## Searching crystals of three elements for a chosen mean nearest-neighbour distance

Using MACE with MACE-MPA-0, the mean nearest-neighbour distance is calculated for one candidate at a time, to find which of 15 crystals of three elements has a value of 2.017 Å, within 0.040 Å.

The following table gives the mean atomic mass of all candidates, which is known beforehand.

| candidate | mean atomic mass (u) |
|---|---|
| CoAgO2 (P6_3mc) | 49.70 |
| Hf2TiO6 (Immm) | 55.65 |
| LiCoO2 (R-3m) | 24.47 |
| HfNb3N4 (I4/mmm) | 64.15 |
| GaAlN2 (Pmc2_1) | 31.18 |
| Si3Ge5Sn2 (C2) | 68.48 |
| BiSbTe3 (Pmc2_1) | 142.71 |
| Fe4Co3Pd (Cmmm) | 63.32 |
| Si2Ge2C (R3m) | 42.69 |
| Zr2GeO6 (C2) | 39.01 |
| TiAl8Ag3 (C222) | 48.94 |
| ScGaO3 (R-3) | 32.54 |
| BaSrSn (Imm2) | 114.55 |
| SnPSe3 (P2_1/c) | 77.32 |
| NiAgRu6 (P-6m2) | 96.62 |

For crystals of three elements, previous calculations suggest that a higher mean atomic mass usually goes together with a larger mean nearest-neighbour distance. The search made use of this trend.

The first calculation is for TiAl8Ag3 and gives 2.716 Å. The value is too high. The next choice is therefore LiCoO2, which has a lower mean atomic mass of 24.47 u, and its result is 2.000 Å. The result is within the tolerance, which means this crystal is the answer, found after two runs.